Task: find which of 10 crystals of space group R32 has a lattice parameter a of 6.86 Å, within 0.07 Å. Lattice parameter a calculated one candidate at a time with LDA in Quantum ESPRESSO 7.5.

Mean atomic mass of each candidate, already known:

| candidate | mean atomic mass (u) |
|---|---|
| TiNb5N6 | 50 |
| Al2W3Mo3 | 112 |
| Ag3AuS2 | 97 |
| ZrNb5N6 | 53 |
| LaScAl2O6 | 33 |
| LaYAl2O6 | 38 |
| Nb3V3As2 | 73 |
| Al2Ru3Mo3 | 81 |
| Zr3O | 72 |
| HfNb5N6 | 61 |

Among crystals of space group R32, those with a higher mean atomic mass have mostly had a larger lattice parameter a in earlier results, so the search uses mean atomic mass as a guide.

Began with LaScAl2O6, which gives 5.21 Å. Below target, so higher mean atomic mass next: Al2Ru3Mo3, mean atomic mass 81 u, gives 6.84 Å. This is the crystal sought. Search closed.